At which biaxial strain in the (0001) plane does the maximum zone-centre phonon frequency without LO shift of GaIn3Se4 (P3m1) reach 269 cm⁻¹, within 1 cm⁻¹? This section answers the question with PBE+D3(BJ) calculations in VASP. The runs can only be made at the following settings: -3, -2, -1 and 0 %.

The first run, at -2 %, gives 265 cm⁻¹. The value is below the target. With only one run, the direction is not yet known, so we try -3 % next, which gives 269 cm⁻¹. Since this is close enough to 269 cm⁻¹, the search is complete.